**Finding a target ionisation energy among sheets that contain chlorine**

The runs below search 8 sheets that contain chlorine for one whose ionisation energy is 8.74 eV, allowing 0.08 eV either way. Each run covers one candidate and uses HSE06@PBE in GPAW. All crystal structures in this set come from an earlier relaxation with r2SCAN+D3(BJ). The table below lists the band gap of each candidate, taken from earlier calculations.

<table>
<tr><th>candidate</th><th>form</th><th>band gap (eV)</th></tr>
<tr><td>AlCl3</td><td>4 layers</td><td>6.7</td></tr>
<tr><td>MgCd2Cl6</td><td>2 layers</td><td>5.3</td></tr>
<tr><td>Cd2I3Cl</td><td>2 layers</td><td>3.0</td></tr>
<tr><td>GaTeCl</td><td>single layer</td><td>3.2</td></tr>
<tr><td>Zn3CdCl8</td><td>single layer</td><td>5.7</td></tr>
<tr><td>Mg3ICl5</td><td>single layer</td><td>6.1</td></tr>
<tr><td>AgBiCl2O</td><td>single layer</td><td>2.6</td></tr>
<tr><td>YCl3</td><td>2 layers</td><td>6.4</td></tr>
</table>

Among sheets that contain chlorine, earlier results suggest that a larger band gap mostly goes with a higher ionisation energy. The search uses this to choose the next candidate.

The search begins with Mg3ICl5, which gives 7.92 eV.

That is below the target. The next candidate therefore has a larger band gap: AlCl3, at 6.7 eV, which gives 8.75 eV.

The search stops here, since this crystal is the one that was looked for.